**Electron affinity of films with (100) faces that contain tellurium: locating a target value**

Task: find, among 9 films with (100) faces that contain tellurium, a crystal whose electron affinity is 3.088 eV (tolerance 0.060 eV). Method: PBE0@PBE, program: GPAW 26.7.0, one candidate per run. The geometries come from an earlier relaxation with PBEsol.

From earlier calculations, the band gap of every candidate is known. The values are:

| candidate | crystal structure | film | band gap (eV) |
|---|---|---|---|
| Pb4TeSe2S(100) | C2/m | 21.3 Å | 1.59 |
| MgZn2Te2Se(100) | Imm2 | 6.4 Å | 3.25 |
| In2TeS(100) | Pmn2_1 | 8.4 Å | 2.08 |
| Pb5Te2Se3(100) | C2/m | 6.4 Å | 2.04 |
| BaLiTeF(100) | P4/nmm | 6.7 Å | 3.04 |
| TeSe5(100) | C2 | 5.3 Å | 1.50 |
| BaHfTe3(100) | Pnma | 12.0 Å | 2.02 |
| GaInTeS(100) | Pmn2_1 | 8.2 Å | 1.63 |
| Cd4HgTe5(100) | I-4 | 5.1 Å | 3.06 |

Within films with (100) faces that contain tellurium, earlier results show that candidates with a larger band gap mostly have a smaller electron affinity. The next candidate is chosen accordingly.

First candidate: MgZn2Te2Se(100), with 3.017 eV. Since the value is below the target, we move to a smaller band gap and take Cd4HgTe5(100), whose band gap is 3.06 eV. The result is 3.129 eV. This crystal meets the target 3.088 eV within the tolerance, so it is the one sought. The search ends after two runs.